**Which of the crystals of four elements has the target effective electron mass?**

Using PBE in GPAW 26.7.0 with local orbitals, we go through 9 crystals of four elements one by one, looking for an effective electron mass of 0.542 mₑ within 0.020 mₑ. For the structures, we relied on a prior relaxation with PBEsol. We already have the minimum direct gap for all candidates from earlier calculations. Here they are:

| candidate | structure | minimum direct gap (eV) |
|---|---|---|
| TaPb2BiO6 | Amm2 | 1.9 |
| GaCuSeS | Cc | 0.5 |
| TaPb2AsO6 | Amm2 | 1.5 |
| LiAl4Cu3O8 | C2 | 1.4 |
| CaZnC2O6 | R-3 | 5.0 |
| Ga2In2AsP3 | Pm | 0.3 |
| TaPb2SbO6 | Amm2 | 1.0 |
| AlGaBP3 | P3m1 | 1.2 |
| Li2NbBiO6 | R3 | 1.7 |

For crystals of four elements, earlier calculations suggest that the minimum direct gap and the effective electron mass tend to rise together: a larger minimum direct gap mostly means a larger effective electron mass. That guides which candidate to try.

The search begins with GaCuSeS. Its effective electron mass is 0.088 mₑ. Too low a value calls for a larger minimum direct gap. The candidate TaPb2BiO6, with 1.9 eV, is calculated next and gives 0.533 mₑ. This is the crystal we were looking for, so the search stops here.